This search looks for the pressure that brings the basal-plane product of resistivity and mean free path of Tl (hcp) to 12.88 ×10⁻¹⁶ Ω m² within 0.10 ×10⁻¹⁶ Ω m², using SIESTA with LDA. Before these calculations, the crystal structures had been relaxed with PBE. The set of settings that can be run is fixed to 0, 1.5, 3 and 4.5 GPa.

Our first setting is 0 GPa, which gives 13.68 ×10⁻¹⁶ Ω m².

With the first run at the end of the range already too high, every remaining candidate lies on one side. The workflow picks 3 GPa and obtains 12.08 ×10⁻¹⁶ Ω m².

Drawing a straight line through the last two points puts the target near 1.5 GPa. We run at 1.5 GPa, the closest setting we can use, and get 12.87 ×10⁻¹⁶ Ω m².

At 1.5 GPa we reach 12.87 ×10⁻¹⁶ Ω m², so the target is met. In all, three runs were needed.

The table below lists every run described above, in the order they were carried out.

```json
[
  {"pressure (GPa)": 0, "basal-plane product of resistivity and mean free path (×10⁻¹⁶ Ω m²)": 13.68},
  {"pressure (GPa)": 3, "basal-plane product of resistivity and mean free path (×10⁻¹⁶ Ω m²)": 12.08},
  {"pressure (GPa)": 1.5, "basal-plane product of resistivity and mean free path (×10⁻¹⁶ Ω m²)": 12.87}
]
```